## Which biaxial strain in the (100) plane gives Ni3PtGe4 (Pm) the wanted in-plane stress?

The question here is at which biaxial strain in the (100) plane the in-plane stress of Ni3PtGe4 (Pm) reaches -1.63 GPa, within 0.20 GPa. Calculations with PBE in the unnamed plane-wave code answer it. One thing to be aware of is that the setting cannot be varied freely. Runs are possible at -1, -0.5, +0.5 and +1 % and at no other values.

I started at +1 %, which gives 1.58 GPa. The current result is too high, and more stretching needs more tensile stress. Putting those two together, the next setting to try was -0.5 %. It gave -0.87 GPa.

From the last two runs, a linear estimate gives about -0.97 %. Taking the nearest available setting, -1 %, the result is -1.71 GPa. That is within the tolerance, so the search stops here.